The task is to find, among 15 crystals that contain aluminium, a crystal with a mean nearest-neighbour distance of 2.63 Å, to within 0.03 Å, calculating one candidate at a time with PET-MAD-S 1.6 in UPET 0.3.1. Here is the mean atomic mass for each candidate, known before we start:

\begin{tabular}{lrr}
\hline
candidate & structure & mean atomic mass (u) \\
\hline
AlGa2N3 & Cm & 35 \\
Al5Sb2As2P & Cm & 56 \\
AlGaSbP & Cm & 62 \\
GaAlN2 & Pm & 31 \\
AlIn2SbP2 & Imm2 & 73 \\
AlIn3SbAsP2 & Ima2 & 79 \\
AlB3As2P2 & R3m & 34 \\
YAlGa2N4 & P-42m & 39 \\
Zn2AlPd & F-43m & 66 \\
AlGa3In2As6 & P31m & 76 \\
Y2AlSi2 & Immm & 52 \\
AlIn3As4 & Amm2 & 84 \\
TiAlRu & Amm2 & 59 \\
AlGa2P2N & Imm2 & 40 \\
Al2Sn & CdI2 type & 58 \\
\hline
\end{tabular}

Earlier results for crystals that contain aluminium show that a higher mean atomic mass mostly goes with a larger mean nearest-neighbour distance, and we use that to pick the next candidate.

Our first pick is AlGa2P2N. It comes out at 2.17 Å. Since that is too low, Zn2AlPd, with a higher mean atomic mass of 66 u, is next. Result: 2.64 Å. So this is the crystal we were looking for.